Which of these 15 crystals that contain arsenic has a density of 5.16 g/cm³, within 0.20 g/cm³? We calculate the density one candidate at a time with PBE in CP2K 2026.2.

For all candidates the mean atomic mass is known in advance:

| candidate | structure | mean atomic mass (u) |
|---|---|---|
| AlIn3As4 | P-43m | 83.9 |
| CoAuAs2 | P-3m1 | 101.4 |
| Al4Sb2AsP | P-42m | 57.2 |
| CuAsF4 | Cmmm | 35.7 |
| Al3Ga2InAs6 | P1 | 65.4 |
| Cs2Cd3As2Se | P6/mmm | 104.0 |
| TaNb3As2P2 | Cm | 83.9 |
| GaIn5As3P3 | P31m | 80.1 |
| GaIn2As3 | P3m1 | 87.4 |
| CaLiGaAs2 | P3m1 | 53.3 |
| GaIn4As2P3 | R3m | 77.2 |
| B5Sb3As8 | Pm | 63.7 |
| Si2AsP3O14 | P1 | 22.4 |
| Ga4Sb2AsP | P3m1 | 78.5 |
| CaAuAs | P6_3/mmc | 104.0 |

In earlier results for crystals that contain arsenic, the density was mostly higher where the mean atomic mass was higher. This tells us which candidate to try next. Starting with Ga4Sb2AsP, we get 4.95 g/cm³. Below the target, so a higher mean atomic mass is next: GaIn5As3P3 with 80.1 u. Result: 4.89 g/cm³. GaIn5As3P3 went the wrong way despite its mean atomic mass. So mean atomic mass alone does not decide it, and the search goes on. Since that is too low, we choose AlIn3As4, with a higher mean atomic mass of 83.9 u, and obtain 4.95 g/cm³. That is too low, so the next pick has a higher mean atomic mass: GaIn2As3, at 87.4 u. It gives 5.20 g/cm³. So this crystal is the one we were looking for.